Calculations with r2SCAN in VASP are used to find at which biaxial strain in the (100) plane the volume per atom of PbS2 (I4/mcm) equals 23.988 Å³, within 0.020 Å³. Calculations are available only at -1, -0.5, 0, +0.5 and +1 %.

The search begins at 0 %, which gives 23.805 Å³. So far the value is too low. It is known that stretching a crystal usually gives it more volume, and this points to +1 % as the next setting. The calculation there gives 23.998 Å³. That is close enough to the target of 23.988 Å³, and the search stops here. Between the runs, a value of exactly 23.988 Å³ would lie at roughly +0.948 %.